The aim is to find a crystal among 10 crystals that contain aluminium whose band gap is 1.03 eV, accurate to 0.10 eV. Candidates are run one at a time with WC in FLEUR. The geometries used here come from an earlier relaxation with HSE06.

The following table lists the candidates together with their mean atomic mass, known beforehand.

| candidate | structure | mean atomic mass (u) |
|---|---|---|
| AlN | wurtzite | 20.49 |
| AlCuTe2 | I-42d | 86.43 |
| AlAgS2 | P3m1 | 49.74 |
| Sr2NbAlO6 | Fm-3m | 39.11 |
| LuAl2BiO6 | P4/mmm | 53.39 |
| AlAgSe2 | I-42d | 73.20 |
| LaAlO3 | R-3c | 42.78 |
| Al2AgAuS4 | I-4 | 60.88 |
| Al2GaAg3S6 | P31m | 53.30 |
| AlGaIn2N4 | Cmmm | 47.80 |

In earlier work on crystals that contain aluminium, the band gap has generally been smaller where the mean atomic mass is higher, so we pick candidates with that in mind.

1. We start with Al2AgAuS4, which gives 1.22 eV.
2. This is above the target, so we move to a crystal with a higher mean atomic mass, namely AlAgSe2 (73.20 u), which gives 1.09 eV.

AlAgSe2 meets the target with 1.09 eV, after two runs in all.